The strain along [110] under uniaxial stress at which Cu2HgI4 (I-42m) reaches a target minimum direct gap

The question here is which strain along [110] under uniaxial stress sets the minimum direct gap of Cu2HgI4 (I-42m) to 0.562 eV, within 0.005 eV, and we answer it with PBEsol calculations in GPAW. A relaxation with PBE provides the crystal structures used here. Calculations are possible at -2.4, -1.2, 0, +1.2 and +2.4 % and at no intermediate or further settings.

Our first run uses 0 % and returns 0.548 eV. This lies below the target, and a single run does not show which way to go, so we make a second run at +2.4 %, which gives 0.576 eV. From a linear estimate through the last two runs, the target lies at about +1.2 %. The closest setting we can use is +1.2 %, which gives 0.561 eV. This lies within the tolerance of the target, so the search ends.